To establish the strain along [0001] under uniaxial stress at which the effective hole mass of Mg4SiGeO8 (P3m1) equaled 4.00 mₑ to within 0.03 mₑ, a series of r2SCAN calculations was run in VASP. Only the settings -1.6, -0.8, 0, +0.8 and +1.6 % were available for the calculations.

At 0 %, the initial run resulted in 3.85 mₑ.

The result fell short of the target. Since one run could not indicate the direction, a further run followed at +0.8 %, which gave 3.99 mₑ.

This value fell within the tolerance, so the search was concluded after two runs.